This memo tracks a search on Ge2N2O (Cmc2_1). The biaxial strain in the (010) plane is varied until the mean nearest-neighbour distance is 1.7907 Å within 0.0008 Å. All runs use revPBE+D3(BJ) in CP2K. Results can be obtained only for -3, -2, -1 and 0 %.

First run, at 0 %: 1.8019 Å. Current result: too high. From physics, stretching a crystal usually moves its atoms apart. So the search moves to −1 %. Result: 1.7981 Å.

By a straight line through the last two results, the target lies at about −2.9 %. Closest setting: −3 %. It gives 1.7890 Å. The results at −3 % and −1 % bracket the target. We run at −2 %. Result: 1.7929 Å. The search ends without a match. −3 % and −2 % are neighbours, and their results bracket 1.7907 Å. Both miss the tolerance. The closest is −3 % at 1.7890 Å. Linear interpolation puts the target near −2.6 %.

The table gives every run described above, in order of execution.

```
strain (%)  mean nearest-neighbour distance (Å)
0                                        1.8019
−1                                       1.7981
−3                                       1.7890
−2                                       1.7929
```